The search covers 12 films that contain germanium. Its aim is a work function of 4.3 eV, within 0.1 eV. Each step is one calculation with PBEsol in GPAW 26.7.0.

Earlier calculations give the mean nearest-neighbour distance of each candidate. The table lists these values.

\begin{tabular}{lrrr}
\hline
candidate & crystal structure & film & mean nearest-neighbour distance (Å) \\
\hline
CoGe(001) & P2\_13 & 9.2 Å & 2.34 \\
Pt2GeCO2(010) & Pc & 16.2 Å & 1.69 \\
NbWGe4(110) & C2/m & 12.4 Å & 2.66 \\
Ge2Sn3Pb(010) & Imm2 & 6.7 Å & 2.75 \\
TaNbGe4(0001) & – & 9 Å, Nb at the surface & 2.63 \\
Ba3Ge2(100) & P4\_32\_12 & 9.4 Å & 2.99 \\
LaPd2Ge2(100) & I4/mmm & 6.5 Å & 2.60 \\
SiGeC(010) & Imm2 & 5.1 Å & 2.01 \\
HfVGe(001) & – & 7 Å, Ge at the surface & 2.64 \\
TaSiGe(0001) & P3\_212 & 8.9 Å & 2.59 \\
Fe3Ge(111) & Cu3Au type & 6.2 Å & 2.50 \\
W3Mo3Si2Ge4(10-10) & – & 8 Å, Si at the surface & 2.49 \\
\hline
\end{tabular}

For films that contain germanium, the mean nearest-neighbour distance and the work function tend to move in opposite directions. A larger mean nearest-neighbour distance usually means a smaller work function. The search uses this pattern. The calculation for HfVGe(001) comes first. Its work function is 3.3 eV. This is below the target. The next candidate should have a smaller mean nearest-neighbour distance. The choice is CoGe(001) (2.34 Å), which gives 4.6 eV. If the last two results are joined by a straight line, the target corresponds to a mean nearest-neighbour distance of roughly 2.41 Å. Among those not yet calculated, W3Mo3Si2Ge4(10-10) (2.49 Å) is nearest, and the result is 4.6 eV. The target is lower. Hence TaNbGe4(0001) is tried, whose mean nearest-neighbour distance is larger at 2.63 Å. Its value is 4.3 eV. With this result the search is complete after four runs. This crystal is the answer.